**A target minimum direct gap among crystals of space group Cm**

Task: among 12 crystals of space group Cm, find one whose minimum direct gap is 2.87 eV, within 0.10 eV. Candidates are computed one after another. We use SCAN in VASP. The structures used here come from a relaxation with PBEsol. The table below lists the known mean atomic mass of each candidate.

| candidate | mean atomic mass (u) |
|---|---|
| AlGaS3 | 38.58 |
| GaIn4AsP4 | 72.78 |
| Zn4TeSe3 | 78.25 |
| AlIn3As2P2 | 72.90 |
| Zn2CdO3 | 48.53 |
| ScAl3Ga2N6 | 29.12 |
| SnPb5Se3S3 | 123.98 |
| AlGaO3 | 28.94 |
| AlGaSe3 | 66.72 |
| ZnCd4SeS4 | 72.22 |
| Ta3NbO10 | 56.84 |
| AlGa3As2P2 | 55.99 |

Among crystals of space group Cm, a higher mean atomic mass mostly goes with a smaller minimum direct gap. Earlier results show this. We use it to pick the next candidate. We start with ZnCd4SeS4. The result is 1.46 eV. This is too low. So a crystal with a lower mean atomic mass comes next. That is AlGaS3, with a mean atomic mass of 38.58 u. It gives 1.74 eV. The result lies below the target. So we move to a lower mean atomic mass. AlGaO3, with 28.94 u, gives 4.00 eV. Draw a straight line through the last two points. It meets the target near a mean atomic mass of 33.76 u. ScAl3Ga2N6 is closest, at 29.12 u, and yields 3.63 eV. The search is complete, with no crystal found. The bounds on the mean atomic mass are 29.12 u and 38.58 u. They come from the results so far together with the guiding rule. Every untried candidate lies outside them. The closest result belongs to ScAl3Ga2N6, at 3.63 eV.